## The volume per atom of NbN (wurtzite) as a function of pressure

We searched for the pressure that brought the volume per atom of NbN (wurtzite) to 12.689 Å³, to within 0.020 Å³, using PBEsol calculations in Quantum ESPRESSO. Only a fixed set of settings was available for the simulations: 0, 3, 6 and 9 GPa.

The first run, at 9 GPa, gave 12.404 Å³. With the current value too low, the search drew on a basic fact: pressure lowers the volume per atom. Following it, the next run was made at 6 GPa and gave 12.548 Å³.

A linear estimate from the last two runs put the target near 3.1 GPa, so the run was made at 3 GPa, the closest setting available. It gave 12.700 Å³. This result fell within the tolerance, so no further runs were needed. In all, the search took three runs.